## Crystals of space group Pm that contain silicon: finding a match for a target mean nearest-neighbour distance

We're looking among 11 crystals of space group Pm that contain silicon for one with a mean nearest-neighbour distance of 2.304 Å, to within 0.020 Å. We work through them one by one, using PBEsol in VASP. We start from the mean atomic mass of each candidate, which is already known:

```
candidate     mean atomic mass (u)
CuSiH2O4                     19.71
NiPd2PtSi3Ge                 77.94
NiPdIr2SiGe3                 99.44
K8Si3SnO12                   29.49
TiCoNi2Si4                   42.07
Si2Ge11Sn3                   75.70
Zr2Hf2Si3Ge                  87.04
CoPd3Si2Ge2                  72.45
Co2Pt2SiSn3                 111.53
NiPdSiGe                     66.46
NiPtSi                       93.95
```

So to pick the next candidate, we lean on what earlier results show for crystals of space group Pm that contain silicon: those with a higher mean atomic mass mostly have a larger mean nearest-neighbour distance. Starting with Co2Pt2SiSn3, the result is 2.490 Å. Since the result is above the target, we pick NiPtSi with its lower mean atomic mass of 93.95 u. That gives 2.311 Å. So the search stops here: this crystal is the one, found after two runs.